For 16 crystals that contain carbon, the Debye temperature is computed candidate by candidate with PET-MAD-S 1.6 in UPET 0.3.1 until one reaches 984.58 K within 20.00 K.

Prior values of mean atomic mass for every candidate are given in the table below.

| candidate | structure | mean atomic mass (u) |
|---|---|---|
| Zr3Hf3CN5 | P31m | 74 |
| Nb2VCN2 | I4/mmm | 46 |
| Ta3Nb2C5 | C2/m | 79 |
| HfSiC2 | Cm | 58 |
| NbSi3C4 | P3m1 | 28 |
| GePb5C4 | Imm2 | 116 |
| ZrHf4CN4 | Imm2 | 87 |
| Ta3MoC4 | Pm-3m | 86 |
| HfTiSiC | Pmc2_1 | 67 |
| NbSi3Ge2C2 | P3m1 | 43 |
| Si4GeC5 | Cm | 25 |
| TaNb2C3 | P-3m1 | 67 |
| NbVC | I-4m2 | 52 |
| Hf3Nb3CN5 | P2/m | 75 |
| Hf3Mo3CN5 | P2/m | 75 |
| Zr2Hf2CN2 | I-4m2 | 83 |

Among crystals that contain carbon, previous calculations indicate that those with a higher mean atomic mass mostly have a lower Debye temperature, which is used to select the next candidate.

For NbSi3C4, the first candidate, the calculated Debye temperature is 818.80 K. The value falls short of the target. Si4GeC5, whose mean atomic mass is lower at 25 u, is calculated next. It gives 995.96 K. This crystal is therefore identified as the one sought, and no further candidates are examined.